Which of 11 crystals of space group R3m has an elastic constant C11 of 295.95 GPa, to within 10.00 GPa? To answer this, the elastic constant C11 is calculated for individual candidates in turn, using PET-OMat-S in UPET. Earlier calculations provide the mean nearest-neighbour distance for each candidate. These values are given in the following table.

| candidate | mean nearest-neighbour distance (Å) |
|---|---|
| Zr3N2 | 2.269 |
| AlGaBi2 | 2.798 |
| GaInBiP | 2.534 |
| AgAuI2 | 2.838 |
| Li4In2CoCu | 2.672 |
| Ta5V2SiC6 | 2.203 |
| TaNb2VN4 | 2.144 |
| LiAuI2 | 2.796 |
| Si7Ge2Pb | 2.412 |
| Al5Ga3B2As10 | 2.360 |
| AlBP2 | 2.087 |

For crystals of space group R3m, earlier results indicate that the elastic constant C11 is mostly lower where the mean nearest-neighbour distance is larger. This trend is used to select the next candidate. For LiAuI2, the first candidate, the calculated elastic constant C11 is 35.93 GPa. Since the result falls short of the target, the next candidate should have a smaller mean nearest-neighbour distance. This is Ta5V2SiC6 (2.203 Å), which gives 433.40 GPa. A linear estimate from the last two results places the target near a mean nearest-neighbour distance of 2.408 Å. The closest remaining candidate is Si7Ge2Pb, at 2.412 Å. Its result is 128.84 GPa. From a straight line through the previous two results, the target should lie at a mean nearest-neighbour distance of about 2.297 Å. The nearest remaining crystal, Zr3N2 at 2.269 Å, gives 302.42 GPa. This crystal matches the target of 295.95 GPa within the tolerance. The search ends after four runs.